## Mn2Al (I4/mmm): adjusting biaxial strain in the (110) plane to obtain a required density

This brief records a search for the biaxial strain in the (110) plane that brings the density of Mn2Al (I4/mmm) to 6.581 g/cm³, to within 0.009 g/cm³, using MACE-MPA-0 as implemented in MACE. Calculations are available only at the following settings: -1, -0.5, 0, +0.5 and +1 %.

Starting at 0 %, the value obtained is 6.491 g/cm³.

At this stage the result is too low. It is known that stretching a crystal usually lowers its density. The search therefore moves to -1 %, where the value is 6.575 g/cm³.

The search is complete after two runs: -1 % gives 6.575 g/cm³, meeting the target.